The task is to find, among 12 crystals of three elements, a crystal whose transverse speed of sound is 2.168 km/s within 0.100 km/s. We use MACE-MPA-0 in MACE and calculate one candidate after the other. From earlier calculations we already know the mean nearest-neighbour distance of every candidate. Here they are:

| candidate | mean nearest-neighbour distance (Å) |
|---|---|
| Zr5Bi3Sb (P6_3/mcm) | 2.97 |
| Ca2FeH6 (Fm-3m) | 1.79 |
| LaPtBi (half-Heusler) | 3.01 |
| FeNi6Pt (Pmm2) | 2.51 |
| ZrHf3N4 (C2/m) | 2.26 |
| TaNbMo (P3m1) | 2.78 |
| YSc5N6 (C2/m) | 2.24 |
| SnPb3Se4 (Cmmm) | 3.08 |
| LiPdSn2 (Heusler) | 2.95 |
| In5As2P3 (I-4m2) | 2.61 |
| FeCoB2 (Imma) | 1.95 |
| AlNiCu2 (P3m1) | 2.49 |

We pick candidates with one trend in mind. In earlier results for crystals of three elements, a larger mean nearest-neighbour distance mostly came with a lower transverse speed of sound. For SnPb3Se4, our first candidate, the calculation gives 1.694 km/s. Since we are below the target, we move to a smaller mean nearest-neighbour distance and try Zr5Bi3Sb, with a mean nearest-neighbour distance of 2.97 Å. This gives 2.249 km/s. That is close enough to the target of 2.168 km/s, so the search ends with this crystal after two runs.